The target is a density of states near the Fermi level of 0.981 states/eV per atom for Ir (fcc), within 0.006 states/eV per atom, and the setting to find is the biaxial strain in the (110) plane. The runs used r2SCAN in VASP. We can only run the calculations at -3, -1.5, 0, +1.5 and +3 %.

The first setting is +1.5 %. The result is 0.932 states/eV per atom. This is below the target, and the direction is not yet known. A second run at -1.5 % gives 0.867 states/eV per atom.

The linear estimate from the last two runs is about +3.8 %. The closest setting available is +3 %, giving 0.980 states/eV per atom. The result is within the tolerance. The search is finished after three runs.